### Locating a prescribed elastic constant C12 within crystals of space group P-43m

Which of 12 crystals of space group P-43m has an elastic constant C12 of 38.1 GPa, within 5.0 GPa? The elastic constant C12 is calculated with LDA in VASP, one candidate at a time.

Each candidate has a formation energy from earlier calculations. These are listed below.

```
candidate,formation energy (eV/atom)
Si3SnC4,0.081
Mg4Te3Se,-0.928
Na2Zn3Te4,-0.403
Ta4GeC3,0.185
Na2Mg3Te4,-0.796
Na2Ca3Te4,-1.179
Na2Cd3Te4,-0.490
Zn4Te3Se,-0.443
In4PN3,-0.067
InB3N4,-0.541
Nb4GeC3,0.202
Cd4Te3Se,-0.393
```

Previous results on crystals of space group P-43m indicate that the elastic constant C12 is mostly higher when the formation energy is higher. This trend directs the search. For InB3N4, the first candidate, the elastic constant C12 is 199.0 GPa. This is too high, so the next candidate has a lower formation energy: Mg4Te3Se, with -0.928 eV/atom. It gives 36.4 GPa. This crystal is the one sought, and the search stops after two runs.